Aim: among 10 crystals of three elements, find one with a longitudinal speed of sound of 2.739 km/s, within 0.200 km/s. Candidates are calculated one by one with MACE-MPA-0 in MACE 0.3.16. Each candidate has a known mean nearest-neighbour distance from earlier calculations. They are as follows.

\begin{tabular}{lrr}
\hline
candidate & structure & mean nearest-neighbour distance (Å) \\
\hline
BaAuBi & P6\_3/mmc & 3.1448 \\
Zr3MoN2 & Imm2 & 2.1778 \\
ZrGeO4 & Pc & 1.8841 \\
SiPb6O8 & F-43m & 2.0255 \\
Mg2NiO3 & Immm & 2.1224 \\
MnCrSe2 & Imm2 & 2.6682 \\
CuScO2 & P6\_3/mmc & 1.9100 \\
GeSnS2 & P4/mmm & 2.8269 \\
SiSn2Pb7 & R3m & 2.8679 \\
Y2TeO6 & R-3 & 1.9969 \\
\hline
\end{tabular}

Among crystals of three elements, a larger mean nearest-neighbour distance has mostly gone with a lower longitudinal speed of sound in earlier results. The search uses this as a guide, within crystals of three elements.

First candidate: GeSnS2. It gives 4.662 km/s. That is too high, so next comes a crystal with a larger mean nearest-neighbour distance: BaAuBi, at 3.1448 Å. It gives 2.619 km/s. This crystal is the one sought. The search is complete after two runs.